Which of 11 crystals of space group Pm-3m has a maximum atomic spin moment of 0.414 μB, within 0.100 μB? We calculate the maximum atomic spin moment for one candidate at a time with PBE in VASP 6.6.1. Previous calculations provide the mean nearest-neighbour distance of each candidate. The table lists them.

```
candidate,mean nearest-neighbour distance (Å)
MgMn3Ni8Sn4,2.61
Mn3GeC,2.05
Co3PbC,2.11
Mg3MnNi8Sn4,2.63
Mn3InC,2.13
Mn3AlC,2.06
Mn3GaC,2.06
Hf3CrN4,2.24
VCo3N,2.03
Mg3NiO4,2.11
MgCo3C,2.04
```

Earlier results for crystals of space group Pm-3m suggest a rule. Those with a larger mean nearest-neighbour distance mostly show a larger maximum atomic spin moment, and this steers the choice.

The search begins with Hf3CrN4, which gives 3.026 μB. Since the value is above the target, the next choice is MgCo3C, whose mean nearest-neighbour distance is smaller at 2.04 Å. The result is 0.394 μB. With this result the target of 0.414 μB is met, and the search among the crystals is complete.